Target net spin moment per atom among films that contain chromium

Among 9 films that contain chromium, we search for one with a net spin moment per atom of 0.74 μB, within 0.03 μB. Candidates are calculated one at a time with PBEsol in Quantum ESPRESSO 7.5.

The table lists the mean nearest-neighbour distance of the candidates, taken from earlier calculations.

| candidate | crystal structure | film | mean nearest-neighbour distance (Å) |
|---|---|---|---|
| CrPbO4(010) | Cmmm | 10.1 Å | 1.95 |
| KCrS2(11-20) | R-3m | 5.4 Å | 2.47 |
| YCrO3(001) | Pnma | 5.2 Å | 1.96 |
| ZnCrFeCo(110) | F-43m | 4.1 Å | 2.35 |
| Cr3S4(001) | C2/m | 5.2 Å | 2.17 |
| Nb2CrCN2(001) | Immm | 18.4 Å | 2.09 |
| NaCrSe2(11-20) | R-3m | 7.4 Å | 2.55 |
| CrPdSiSb(10-10) | – | 7 Å, Si at the surface | 2.52 |
| CrAu3(111) | Cu3Au type | 9.3 Å | 2.82 |

The choice is guided by earlier results for films that contain chromium: where the mean nearest-neighbour distance is larger, the net spin moment per atom is mostly larger as well.

The first candidate is CrAu3(111), with a net spin moment per atom of 1.10 μB. This is too high, so a crystal with a smaller mean nearest-neighbour distance is next: NaCrSe2(11-20), at 2.55 Å. It gives 0.75 μB. This is within tolerance of the target, 0.74 μB, so this crystal is the one sought. The search took two runs.